Problem: which of 10 crystals that contain nitrogen has a shear modulus of 78.2 GPa, within 3.0 GPa? I calculate the shear modulus with PET-OMAD-S in UPET, one candidate at a time. Earlier calculations give the formation energy of each candidate, as listed below.

```
candidate,formation energy (eV/atom)
Si3Pb3N8 (P-6),0.0332
NbAlWN3 (P-62c),-0.8481
Zr2HfNb2N5 (R3m),-1.6524
Al2In3AsP2N2 (Pm),-0.2162
Ti2WMoCN (Imm2),-0.7206
HfTiN2 (R3m),-1.5637
YIn2N3 (Immm),-0.5265
AlGa2BN4 (P3m1),-0.7589
Zr3Hf4N7 (R-3m),-1.9638
Sc4GaN5 (I4/mmm),-1.6848
```

I choose using a trend from earlier results for crystals that contain nitrogen: where the formation energy is higher, the shear modulus is mostly lower.

My first choice is Al2In3AsP2N2, which gives 36.6 GPa.

Since that falls short, I pick NbAlWN3, with the lower formation energy of -0.8481 eV/atom. Its result is 77.6 GPa.

This is the crystal I was looking for, found after two runs.